We search 16 crystals with the cubic perovskite structure for a crystal with a density of 6.521 g/cm³, accepting deviations up to 0.200 g/cm³. Each candidate is calculated separately with PBEsol in VASP 6.6.1. The following table lists the mean atomic mass of each candidate, which is already known.

| candidate | mean atomic mass (u) |
|---|---|
| NiBiO3 | 63.13 |
| CaLiF3 | 20.80 |
| LaYO3 | 55.16 |
| CsHfF3 | 73.68 |
| SrWO3 | 63.89 |
| LaAlS3 | 52.41 |
| KMgH3 | 13.29 |
| SrRuO3 | 47.34 |
| CsSrF3 | 55.50 |
| NdNiO3 | 50.19 |
| MoPbO3 | 70.23 |
| LiZnF3 | 25.86 |
| PbGeO3 | 65.57 |
| CaHfO3 | 53.31 |
| BaCrO3 | 47.46 |
| NdVO3 | 48.64 |

In earlier results for crystals with the cubic perovskite structure, those with a higher mean atomic mass have mostly shown a higher density too, and the selection of candidates relies on this.

The search starts with PbGeO3, whose density is calculated to be 9.604 g/cm³. The result is above the target, so we continue with SrRuO3, a candidate with a lower mean atomic mass (47.34 u), and obtain 6.572 g/cm³. That agrees with the target of 6.521 g/cm³ closely enough, so this is the crystal in question, and the search stops.